Which of the crystals of three elements has the wanted minimum direct gap

The task is to find which of 12 crystals of three elements has a minimum direct gap of 1.84 eV, within 0.10 eV. The minimum direct gap is calculated for one candidate at a time with rev-vdW-DF2 in CP2K. The geometries used here come from an earlier relaxation with r2SCAN. The following table gives the known mean atomic mass of each candidate.

| candidate | structure | mean atomic mass (u) |
|---|---|---|
| Zr3HfO8 | P4/mmm | 48.3 |
| GeSnO4 | Pnc2 | 42.6 |
| Si4GeC5 | Cm | 24.5 |
| In2Sn2O7 | Fd-3m | 52.6 |
| Zn3Te2Se | P3m1 | 88.4 |
| Cd3Te2Se | P3m1 | 111.9 |
| HfSi3O8 | P2/m | 32.6 |
| Lu2H2C | I-4m2 | 72.8 |
| Cd3HgS4 | P3m1 | 83.3 |
| Sc2H2C | I-4m2 | 20.8 |
| HfTiO4 | Pc | 48.4 |
| LiInSe2 | Pna2_1 | 69.9 |

Among crystals of three elements, a higher mean atomic mass has mostly gone with a smaller minimum direct gap in earlier results, and the search uses this to choose the next candidate.

The search begins with LiInSe2, whose minimum direct gap is 1.60 eV. The result is below the target. We move to a crystal with a lower mean atomic mass, In2Sn2O7 at 52.6 u, and obtain 0.57 eV. Against the rule of thumb, In2Sn2O7 takes us further from the target. Clearly other factors matter besides the mean atomic mass, so the search continues. Since the value is too low, we pick Si4GeC5, whose mean atomic mass is lower at 24.5 u. The calculation gives 2.09 eV. Fitting a straight line to the last two results places the target at a mean atomic mass of about 29.1 u. HfSi3O8, at 32.6 u, is the closest of those left, and its result is 1.80 eV. That settles it after four runs: this crystal is the one we were looking for.